The thickness of a film with (11-20) faces at which TaNbAl2Fe4 (R-3m) reaches a chosen surface energy

Using MACE-MPA-0 in MACE 0.3.16, I searched for the thickness of a film with (11-20) faces at which the surface energy of TaNbAl2Fe4 (R-3m) equals 2.142 J/m², within a tolerance of 0.004 J/m². As it stands, we can compute results at 4.2, 6.3, 8.4 and 10.4 Å and at no other settings.

The first run, at 4.2 Å, gave 2.279 J/m². With the extreme setting of the first run giving too high a result, every remaining candidate lay on a single side of it. Of these, 6.3 Å was tried next, and the calculation returned 2.180 J/m². Since the last step helped but did not go far enough, I continued to 8.4 Å, which gave 2.155 J/m². This was a step in the right direction but not a sufficient one, so I went on to 10.4 Å. It gave 2.145 J/m². As this is within the tolerance, no further runs were needed. The search took four runs in total.